At which strain along [111] under uniaxial stress does the band gap of BP (zinc blende) reach 0.7 eV, within 0.1 eV? Calculations with PBE in Elk answer this. The geometry of each crystal was taken from a previous relaxation with PBEsol. We are restricted to runs at -4.5, -3, -1.5 and 0 %.

The first run, at 0 %, gives 1.2 eV. Next comes −3 %, which gives 0.9 eV. It is chosen because the first run, made at the extreme setting, gave a value that was too high, so only settings on the opposite side are left to try. The linear estimate from the last two runs is about −5.0 %. The closest setting we can use is −4.5 %, and there the result is 0.7 eV. No more runs are needed, since this result is within the tolerance of the target.